The task is to find the thickness of a film with (11-20) faces at which CdSiN2 (R3m) has a surface energy of 0.660 J/m², within 0.020 J/m². Calculations with PBE in VASP provide the answer. For this task, you pick your runs from 4.8, 6.3, 7.9 and 9.5 Å and from nothing else.

The search begins at 6.3 Å, which gives 0.346 J/m².

The value is below the target. A single run gives no direction, so you try 4.8 Å next and get 0.661 J/m².

The value is within the tolerance, and the search ends after two runs.